**Data on CaTi2O4 (Cmcm): strain along [010] under uniaxial stress and the resulting transverse strain**

Runs with PBE in SIESTA are used to find the strain along [010] under uniaxial stress at which CaTi2O4 (Cmcm) has a transverse strain of 0.5 %, to within 0.1 %. Calculations are available only at the following settings: -1.6, -0.8, +0.8 and +1.6 %.

A first calculation at +1.6 % gives -0.5 %. It is known that a crystal that is stretched in one direction usually shrinks across it. With the current value too low, the next run therefore uses -0.8 % and returns 0.2 %. A linear estimate from the last two runs puts the target at about -1.83 %. The closest setting available is -1.6 %, and it gives 0.5 %. The result agrees with the target of 0.5 % within the tolerance, so the search stops here.